The biaxial strain in the (001) plane at which NbInO4 (Cmmm) attains a chosen band gap

We ask at which biaxial strain in the (001) plane the band gap of NbInO4 (Cmmm) reaches 3.893 eV, within 0.010 eV, and answer this with HSE06@PBE calculations in GPAW. All structures were taken from an earlier relaxation with PBEsol. Runs are available at -1, 0, +1 and +2 % and at no other settings.

The first run, at 0 %, gives 4.054 eV.
The value lies above the target. With only one point we cannot tell the direction, so we tried +1 % next and obtained 3.973 eV.
A straight line through the last two runs reaches the target at about +2.0 %. The nearest available setting is +2 %, which gives 3.894 eV.
This meets the target of 3.893 eV within the tolerance, which concludes the search.

The following table brings together each of these runs in the order they were made.

| strain (%) | band gap (eV) |
|---|---|
| 0 | 4.054 |
| 1 | 3.973 |
| 2 | 3.894 |